For GaInP2 (R3m), the share of P replaced by Sb is sought at which the density comes to 5.16 g/cm³, with a tolerance of 0.05 g/cm³. The runs are PBE calculations performed in VASP. The available runs are restricted to 0, 25, 50, 75 and 100 %, and no intermediate settings can be computed.

A first calculation at 100 % gives 5.34 g/cm³. The search began at an extreme of the available settings. The value obtained there was too high, which leaves only settings on one side. Of these, 75 % is taken next and gives 5.14 g/cm³. The target, 5.16 g/cm³, is thus reached within the tolerance after two runs. The setting at which the value would be exactly 5.16 g/cm³ is estimated by interpolation as about 77.5 %.